The target is a density of states near the Fermi level of 0.78 states/eV per atom within 0.02 states/eV per atom. Candidates are 10 crystals that contain cadmium, calculated successively with PW91 in SIESTA 5.4.2. Before these calculations, each structure was relaxed with PBEsol.

Already known for all candidates is the mean atomic mass, shown below.

```
candidate   structure  mean atomic mass (u)
Cd7Si          P4/mmm                   102
Mn4CdP4S       I4/mmm                    49
Al5Cd2         I4/mmm                    51
CdCu2SnO4       P-3m1                    53
CdGeN2           P3m1                    53
Ti4CdP4S       I4/mmm                    46
CdFe4P4S       I4/mmm                    49
Cd5TeSe2S2       R-3m                    91
CdAg        CsCl type                   110
Mn4CdS5          R-3m                    49
```

For crystals that contain cadmium, earlier results link a higher mean atomic mass mostly to a lower density of states near the Fermi level. This guides the selection.

1. For Al5Cd2, the first candidate, the density of states near the Fermi level is 0.37 states/eV per atom.
2. Too low. A lower mean atomic mass is needed, so Ti4CdP4S (mean atomic mass 46 u) is calculated, giving 0.77 states/eV per atom.

This crystal fulfils the requirement, and the search is complete after two runs.